Locating the pressure that yields a desired change in volume per atom for ZrHfO4 (P-4m2)

This section locates the pressure at which the calculated change in volume per atom of ZrHfO4 (P-4m2) equals -2.94 %, within 0.20 %. All runs use PBEsol in VASP. No setting other than 3, 6, 9 and 12 GPa can be sampled.

The first run, at 3 GPa, gives -1.48 %. The first run used a setting at one end of the available range and gave a value above the target, so only settings on one side remain. The next run, at 9 GPa, gives -4.06 %. From a straight line through the last two runs, the target lies near 6.4 GPa. Running at the nearest setting, 6 GPa, yields -2.82 %. This lies within the tolerance, and the search ends after three runs.